Lattice parameter c of InSbTe3 (Immm) as a function of pressure

This part of the data set records a search for the pressure that brings the lattice parameter c of InSbTe3 (Immm) to 22.5601 Å, to within 0.0500 Å, using calculations with MACE-MPA-0 in MACE 0.3.16. Calculations in this data set can be run only at 0, 2, 4 and 6 GPa, and no intermediate settings are available.

The initial run is made at 0 GPa and gives 23.3415 Å.

The value so far was too high, and since pressure usually shortens the lattice parameters, the search moved to 2 GPa, which gave 22.9212 Å.

A straight line through the last two runs reaches the target at about 3.7 GPa. The nearest available setting is 4 GPa, and the run there gives 22.5749 Å.

As this lies within the tolerance of the target, the search ended at this point.